Calculations with SevenNet-l3i5 in SevenNet are used to find the pressure at which LiAlSi (half-Heusler) has a density of 2.040 g/cm³, to within 0.010 g/cm³. Calculations are available for 0, 2.5, 5, 7.5 and 10 GPa only.

Starting at 0 GPa, a value of 1.968 g/cm³ is obtained.

So far the value is too low. 2.5 GPa is tried next, since pressure raises the density. It gives 2.040 g/cm³. The target of 2.040 g/cm³ is met within the tolerance, and the search is stopped.